## Screening crystals that contain tantalum for a given formation energy

Target: a formation energy of -0.6785 eV/atom, within 0.0900 eV/atom. Candidates: 11 crystals that contain tantalum. Method: r2SCAN in the unnamed code, one candidate per run.

Known values of the volume per atom, from previous calculations, for all candidates:

| candidate | structure | volume per atom (Å³) |
|---|---|---|
| Ta2NbCN2 | P3m1 | 11.01 |
| HfTaSi2 | Pmmm | 16.42 |
| TaMo2N3 | P-3m1 | 10.24 |
| Li2TaSbO6 | R-3 | 10.46 |
| TaGeC2 | P6_3mc | 13.25 |
| LiTaO3 | P4/mbm | 11.33 |
| TaP | WC type | 15.78 |
| TaW | Cmmm | 16.78 |
| Ti2Ta5SiC6 | R3m | 11.73 |
| TiTaSi2C4 | P3m1 | 12.03 |
| TiTaSi4 | F222 | 14.20 |

Among crystals that contain tantalum, a larger volume per atom has mostly gone with a higher formation energy in earlier results. The search uses this as a guide.

For TaW, the first candidate, the formation energy is -0.0570 eV/atom.

This is too high, so the next candidate has a smaller volume per atom: TiTaSi4, with 14.20 Å³. It gives -0.4969 eV/atom.

The last two results define a straight line that reaches the target at a volume per atom of about 13.13 Å³. The next candidate, TaGeC2 (13.25 Å³), gives 0.2717 eV/atom.

The result for TaGeC2 moved away from the target, against the rule of thumb. The volume per atom alone does not decide the outcome. The search continues. Since the value is above the target, the search moves to a smaller volume per atom. Ta2NbCN2, at 11.01 Å³, yields -1.0117 eV/atom.

A straight line through the two latest results gives a volume per atom of about 11.59 Å³. Ti2Ta5SiC6 comes nearest with 11.73 Å³, and its result is -0.7587 eV/atom.

The crystal meets the criterion, so no further candidate is needed. Total: five runs.